The question here is which of 10 crystals of space group Cmmm that contain cobalt has a maximum atomic spin moment of 2.56 μB, within 0.05 μB. The maximum atomic spin moment is calculated with WC in FLEUR, one candidate at a time. The geometries used here come from an earlier relaxation with PBE.

Earlier calculations provide the density of states near the Fermi level of each candidate, and we list these values here.

| candidate | DOS within 0.2 eV of the Fermi level (states/eV per atom) |
|---|---|
| Co3Ir | 1.38 |
| Fe4Co3Ni | 1.03 |
| Co3Cu | 1.18 |
| CoAg | 1.11 |
| Fe4Co3Pt | 0.99 |
| Fe4Co3Pd | 1.00 |
| Co3Rh | 1.33 |
| CoRu | 1.61 |
| Co3Ru | 1.59 |
| Fe3Co | 0.77 |

The choice is guided by a trend seen in earlier results for crystals of space group Cmmm that contain cobalt: a higher density of states near the Fermi level mostly comes with a smaller maximum atomic spin moment.

Starting with CoRu, we obtain 1.71 μB.

The result is too low. Following the rule of thumb, we pick Co3Cu, which has a lower density of states near the Fermi level of 1.18 states/eV per atom, and obtain 1.69 μB.

The result for Co3Cu moved away from the target, against the rule of thumb, so the density of states near the Fermi level is evidently not all that matters. Since the result is too low, we move to Fe3Co, whose density of states near the Fermi level of 0.77 states/eV per atom is lower. Its result is 2.54 μB.

It matches the target of 2.56 μB, and the search stops with this crystal.